The task is to find which of 12 crystals of space group P4/mmm has a longitudinal speed of sound of 7.5 km/s, within 0.2 km/s. The longitudinal speed of sound is calculated one candidate at a time with PBEsol in VASP 6.6.1. Previous calculations provide the mean nearest-neighbour distance of all candidates, as follows:

```
candidate   mean nearest-neighbour distance (Å)
CoRu                                      2.545
RhW                                       2.727
Ca2TeS                                    3.003
TiAl2Ag                                   2.782
TlCd                                      3.270
NbAlRh2                                   2.615
CsKBr2                                    3.474
AgPd                                      2.783
Hg2Pt                                     2.784
NaLiH2                                    2.225
Y2CdHg                                    3.183
SnPb3Te3Se                                3.106
```

Earlier results for crystals of space group P4/mmm show that those with a larger mean nearest-neighbour distance mostly have a lower longitudinal speed of sound. That gives a sensible way to choose which candidate to try.

Starting with AgPd, the calculated longitudinal speed of sound is 4.4 km/s. The value is too low. Going to a smaller mean nearest-neighbour distance leads to NaLiH2 at 2.225 Å, which gives 7.4 km/s. This crystal is the answer, since its result is within the tolerance of the target.